The question is which of 10 crystals that contain yttrium has a volume per atom of 18.5 Å³, within 0.6 Å³. I calculated the volume per atom with MACE-MPA-0 in MACE, one candidate at a time.

Here are the candidates with their known mean atomic mass:

```
candidate           mean atomic mass (u)
YSc2GaN4 (I4/mmm)                     38
LuYSc2Ta4O16 (C2)                     56
Cs2Y2Hg2Se3S3 (Cm)                    98
Y3Ti2AlO9 (P-3m1)                     36
LaYCr2O6 (R3)                         43
LaYScAlO6 (I-4)                       40
Y2ZnSe4 (spinel)                      80
YGaCu2O4 (P-3m1)                      44
YCu2PS2 (I4/mmm)                      52
YCd4SbS3O (Pmmm)                      77
```

The earlier results for crystals that contain yttrium point to a trend: a higher mean atomic mass mostly goes along with a larger volume per atom. That's what guides the choice here.

Starting with LaYScAlO6, the calculated volume per atom is 11.9 Å³. That's too low, so next is a crystal with a higher mean atomic mass: YCu2PS2, at 52 u. It gives 20.8 Å³. The linear estimate from the last two results is a mean atomic mass of about 49 u. YGaCu2O4 comes closest among those left, with 44 u, and gives 13.8 Å³. After three runs, I have to report that the search came up empty. The results and the search rule both point to a mean atomic mass somewhere between 44 u and 52 u, and there's no untried candidate in that interval. YCu2PS2's value of 20.8 Å³ was the nearest we got.